Calculations with SevenNet-0 in SevenNet 0.13.0 are used to search 15 crystals of space group C222 for one with a Debye temperature of 114 K, within 10 K. Only one candidate is calculated at a time. For each candidate, the volume per atom has been calculated previously. These values are collected in the table.

| candidate | volume per atom (Å³) |
|---|---|
| Ta2NbVO8 | 13.29 |
| AlIn3Au2Sb6 | 33.57 |
| CuAuSn8 | 25.46 |
| HfTa2Si6 | 15.10 |
| TaNbV2O8 | 12.90 |
| AlGa2As3 | 23.69 |
| Ta2WSi6 | 14.33 |
| In6SbAsP4 | 28.47 |
| In6P5N | 24.35 |
| WMo2Si6 | 13.59 |
| Zr2HfSiO8 | 13.13 |
| Ga6P5N | 19.29 |
| Al8NiCuIr2 | 15.37 |
| Al6P5N | 18.64 |
| Zr2GeO6 | 23.15 |

Earlier results for crystals of space group C222 show a tendency for a larger volume per atom to go with a lower Debye temperature, and this tendency guides the search.

For Ta2NbVO8, taken first, the Debye temperature comes out as 300 K.

A value above the target calls for a crystal with a larger volume per atom. The choice falls on In6P5N (24.35 Å³), which yields 250 K.

Since the result exceeds the target, the next candidate should have a larger volume per atom. AlIn3Au2Sb6 is chosen (33.57 Å³), and 120 K is obtained.

The value of 120 K for AlIn3Au2Sb6 is close enough to the target, so no further candidates are calculated.